At which pressure does the volume per atom of In3Sb2P (I4/mmm) reach 24.876 Å³, within 0.060 Å³? Calculations with PET-MAD-S 1.6 in UPET 0.3.1 answer this question. Only the following settings are available for the runs: 0, 1, 2 and 3 GPa.

With the first setting, 0 GPa, the value is 25.720 Å³. Because pressure lowers the volume per atom, a value that is too high calls for a move toward 2 GPa. The run there gives 24.904 Å³. The target of 24.876 Å³ is met within the tolerance, and no further runs are needed.